**Search over biaxial strain in the (100) plane for a target density in WMoO5 (Amm2)**

The task was to find the biaxial strain in the (100) plane at which the density of WMoO5 (Amm2) reached 6.467 g/cm³, within 0.009 g/cm³. This was determined with PBE calculations in CP2K 2026.2. Runs were restricted to -1.5, -1, -0.5 and 0 %.

At 0 %, the initial run yielded 6.401 g/cm³. Because stretching a crystal usually lowers its density, and because the value so far was too low, the search continued with -1 %. This run gave 6.524 g/cm³. By linear estimate from the two latest runs, the target lay near -0.54 %. The next run used -0.5 % and gave 6.462 g/cm³. That value lay within the tolerance, and the search was closed.